Target: a transverse speed of sound of 2.1 km/s ± 0.1 km/s, among 10 crystals of space group Amm2. Each transverse speed of sound is calculated individually with PET-OMAD-S in UPET.

The table lists the volume per atom of each candidate, taken from earlier calculations.

| candidate | volume per atom (Å³) |
|---|---|
| ZrHf3CN3 | 11.687 |
| PdPtSi | 14.072 |
| TiSi3C4 | 11.029 |
| HfTa3Si8 | 14.896 |
| WMoO6 | 14.003 |
| CaHfPt2 | 19.507 |
| ZrSi3C4 | 11.806 |
| HfSi3C4 | 11.712 |
| GeSn4C3 | 18.713 |
| IrMoO5 | 12.937 |

In earlier results for crystals of space group Amm2, the transverse speed of sound is mostly lower where the volume per atom is larger. The search relies on this within these crystals.

First, HfTa3Si8 is calculated, giving a transverse speed of sound of 2.9 km/s. Too high. The next candidate, GeSn4C3, has a larger volume per atom of 18.713 Å³ and gives 2.8 km/s. The result is above the target. We move to a larger volume per atom and try CaHfPt2 (19.507 Å³), which gives 1.7 km/s. Status: no hit. The results collected so far and the search rule narrow the volume per atom of the wanted crystal to between 18.713 Å³ and 19.507 Å³. None of the candidates not yet run lies inside this window. The closest value was 1.7 km/s, for CaHfPt2.